Searching among crystals of two elements for a target elastic constant C11

The question in this part is which of 16 crystals of two elements has an elastic constant C11 of 451.9 GPa, within 20.0 GPa, where the elastic constant C11 is calculated for one candidate at a time with r2SCAN+rVV10 in VASP 6.6.1.

Earlier calculations provide the volume per atom of all the candidates, and these values are collected in the following table.

| candidate | volume per atom (Å³) |
|---|---|
| TaB2 (P6/mmm) | 9.1 |
| HgCl (I4/mmm) | 26.9 |
| Cu2O (Pn-3m) | 12.7 |
| NbRu3 (Cu3Au type) | 14.4 |
| CrSi2 (P6_422) | 11.5 |
| CeO2 (fluorite) | 13.3 |
| NaF (rock salt) | 11.8 |
| HC (P-3m1) | 6.3 |
| Mg2Sn (antifluorite) | 25.6 |
| AlN (P-6m2) | 11.8 |
| ScIn3 (Cu3Au type) | 22.4 |
| PbSe (rock salt) | 29.1 |
| BP (R3m) | 16.4 |
| BN (P-6m2) | 8.8 |
| In2O (Pn-3m) | 21.0 |
| NbIr3 (Cu3Au type) | 14.9 |

Earlier results for crystals of two elements show that those with a larger volume per atom mostly have a lower elastic constant C11, and this trend was used to guide the choice of candidates.

The search begins with ScIn3, for which the calculation gives 108.4 GPa. The value is below the target, so the search moves to a candidate with a smaller volume per atom. This is CeO2, whose volume per atom is 13.3 Å³, and it gives 367.3 GPa. According to a straight line through the last two results, a volume per atom of about 10.3 Å³ should meet the target. The closest of the remaining crystals is CrSi2, with 11.5 Å³, which gives 461.5 GPa. Since this result lies within the tolerance, this crystal is the one being looked for, and the search was complete after three runs.